### Which biaxial strain in the (001) plane gives Ga3AlN4 (Pm) the band gap we want?

Calculations with RPBE, run in Quantum ESPRESSO, are used here to find the biaxial strain in the (001) plane that brings the band gap of Ga3AlN4 (Pm) to 2.46 eV within 0.01 eV. Structural relaxation was done beforehand, with PBE. The search is confined to -3, -2, -1 and 0 %, as these are the only settings at which runs can be made.

The search opens at -1 %, with a result of 2.40 eV. Too low, then. To learn which way the value moves, a second calculation at 0 % follows, and it yields 2.33 eV. By a linear estimate from the last two runs, the target lies near -1.9 %. The run at -2 %, the nearest setting available, gives 2.46 eV. This lands close enough to the target of 2.46 eV, and the search stops there.

For reference, the following table collects each run from the account above, in the order it was done.

```
strain (%)  band gap (eV)
-1                   2.40
0                    2.33
-2                   2.46
```